**Finding the biaxial strain in the (0001) plane at which MnFeCo3Ni3 (R-3m) reaches a target density**

The density of MnFeCo3Ni3 (R-3m) is to be brought to 9.19 g/cm³, within 0.02 g/cm³. The required biaxial strain in the (0001) plane is found by runs with PBEsol, done in SIESTA 5.4.2. Only the settings -0.8, 0, +0.8 and +1.6 % are available for runs.

At 0 %, a first value of 9.07 g/cm³ is obtained.

The present value is too low. The side to search is set by a known relation: stretching a crystal usually lowers its density. Accordingly -0.8 % is used. It yields 9.18 g/cm³. The tolerance is met, so no further runs are needed.